Volume per atom of SiTe2 (CdI2 type) as a function of strain along [1-100] under uniaxial stress

This experiment determines, with r2SCAN+D4 in VASP 6.6.1, the strain along [1-100] under uniaxial stress at which SiTe2 (CdI2 type) has a volume per atom within 0.020 Å³ of 28.099 Å³. Calculations can be carried out at the following settings only: -2.4, -1.2, 0, +1.2 and +2.4 %.

An initial run at -2.4 % returns 28.010 Å³. The current result is too low. It is known that stretching a crystal usually gives it more volume, so the search moves to 0 %, where the value is 28.103 Å³.

The result agrees with the target of 28.099 Å³ to within the tolerance, so the search is complete after two runs. Exactly 28.099 Å³ would, by interpolation, correspond to about -0.10 %.